Among 12 crystals of space group Cm, one with a longitudinal speed of sound of 4.3 km/s, within 0.2 km/s, was sought. The longitudinal speed of sound was calculated for one candidate at a time with MACE 0.3.16 at the MACE-MPA-0 level.

Values of mean nearest-neighbour distance from earlier calculations are collected below for all candidates.

```
candidate      mean nearest-neighbour distance (Å)
Ta5VN3                                      2.1142
Mg3PbTe2Se2                                 2.7064
ZrHf4Ti3O4                                  2.2073
Ge4Sn3C3                                    2.1872
Ge4SN4O                                     1.8637
Al8In2SbAs4P5                               2.4294
Sc3AlGaInN6                                 2.1664
Ga5SbAs4                                    2.5036
Al6PN5                                      1.9470
CrWP4                                       2.2627
MnIn2AgSeS3                                 2.4789
Al3AsP2                                     2.3909
```

Since, for crystals of space group Cm, a larger mean nearest-neighbour distance has mostly been accompanied by a lower longitudinal speed of sound in earlier results, candidates are chosen with this in view.

For ZrHf4Ti3O4, calculated first, the result was 5.2 km/s.

A result above the target was obtained, so Al3AsP2 was selected, having a larger mean nearest-neighbour distance of 2.3909 Å. The calculation gave 7.1 km/s.

Contrary to the rule of thumb, the result for Al3AsP2 departed from the target. The mean nearest-neighbour distance alone is thus insufficient as a guide, and the search was continued. Since the last result was too high, a candidate with a larger mean nearest-neighbour distance was taken. For Ga5SbAs4 (2.5036 Å), 4.3 km/s was obtained.

This crystal is therefore the one that was sought, and the search is ended.